The question addressed here is which biaxial strain in the (0001) plane yields a density of 7.20 g/cm³ for Al3Cu4Ag3 (P3m1), within 0.02 g/cm³. It is answered by PET-MAD-S 1.6 calculations in UPET. Runs can be carried out at 0, +1.5, +3 and +4.5 % and at no other settings.

The search is started at 0 %, which yields 7.55 g/cm³.

It is known that stretching a crystal usually lowers its density. With the value so far too high, +3 % was therefore calculated next, giving 7.31 g/cm³.

A linear estimate from the last two runs places the target at about +4.4 %. The calculation is therefore performed at +4.5 %, the closest available setting, and yields 7.20 g/cm³.

This is within the tolerance of the target, 7.20 g/cm³, and the search was ended after three runs.

For reference, the full sequence of runs is provided in the table that follows.

```
strain (%)  density (g/cm³)
0                      7.55
3                      7.31
4.5                    7.20
```